The aim was a lattice parameter a of 6.915 Å for Ge6TeSe5 (Cm), with a tolerance of 0.020 Å, reached by varying the share of Se replaced by S. All runs were done in GPAW at the PBEsol level. Runs were available for 0, 40, 60, 80 and 100 %, and only for these.

A first run was made at 60 %. It gave 6.979 Å. The value was above the target. With one run only the direction was unknown, so 100 % was tried next, giving 6.864 Å.

A linear estimate from the last two runs put the target at about 82 %. The run was made at 80 %, the closest setting available, and gave 6.948 Å. The closest result was 6.948 Å, obtained with 80 %. No setting fell within the tolerance: the neighbouring settings 80 % and 100 % gave results on either side of 6.915 Å, and a straight line between them reached it at about 88 %.